Using VASP with r2SCAN-L, candidates from 10 crystals of three elements are calculated one by one until one has a minimum direct gap of 1.536 eV within 0.200 eV. Before the calculations, each structure was relaxed with HSE06.

Already known for every candidate is its mean atomic mass, given here.

```
candidate  structure  mean atomic mass (u)
AlWO4           C2/m                  45.8
AgBF4           Cmcm                  32.4
Ge4Te3Se          Cm                  94.0
SrGeF6         Fm-3m                  34.3
LuSiO           R-3m                  73.0
HfTi3O8         Immm                  37.5
LiBF4           Cmcm                  15.6
LiNbO3           R3c                  29.6
AlAgTe2        I-42d                  97.5
GaInP2          P3m1                  61.6
```

Earlier results for crystals of three elements show that those with a higher mean atomic mass mostly have a smaller minimum direct gap. This guides the choice. First up: GaInP2, with a minimum direct gap of 0.779 eV. Too low. Turning to a lower mean atomic mass, the next candidate is AlWO4 (45.8 u), which gives 1.353 eV. This crystal is the one sought, matching 1.536 eV. The search ends after two runs.